The aim is to locate the pressure for which the mean nearest-neighbour distance of FeCo2Ni3 (C2/m) comes to 2.371 Å within 0.003 Å, using PBEsol in the unnamed plane-wave code. We can run the calculation at 0, 5, 10 and 20 GPa and at no other setting.

Starting at 0 GPa, the calculation yields 2.428 Å. At this point the result is too high. We know that pressure usually brings the atoms closer together, so the search moves to 5 GPa, and that run gives 2.412 Å.

From a straight line through the last two runs, the target should be met at around 17.8 GPa. The closest setting is 20 GPa, and it gives 2.372 Å. This is close enough to the target of 2.371 Å, and the search ends after three runs.